# Finding a target volume per atom among crystals of space group Pm

This entry searches 11 crystals of space group Pm for a volume per atom of 26.55 Å³, within 0.40 Å³. Each candidate is calculated in turn with PBE+D3(BJ) in VASP. The mean atomic mass of each candidate is already known and listed below.

```
candidate      mean atomic mass (u)
ReW2MoS8                      75.53
SnTeS                         92.79
Sn4Te3SeS4                    88.74
Re2Mo2Se3S5                   80.13
Bi2Sb6Te6Se5S                117.05
Bi2Sb2Te3Se3                 128.12
TaW3Te5Se3                   133.95
Zr2TeSe2S                     83.34
Zr4Te2Se3S3                   79.43
Sb4TeSe3S2                    91.57
Re2WSnTe8                    141.31
```

Earlier results for crystals of space group Pm show that a higher mean atomic mass mostly goes with a larger volume per atom. This guides the choice of candidates.

1. The first run is for Zr2TeSe2S. Its volume per atom is 25.19 Å³.
2. Too low. SnTeS is chosen next for its higher mean atomic mass of 92.79 u. The result is 26.44 Å³.

This crystal is the one sought. The search ends.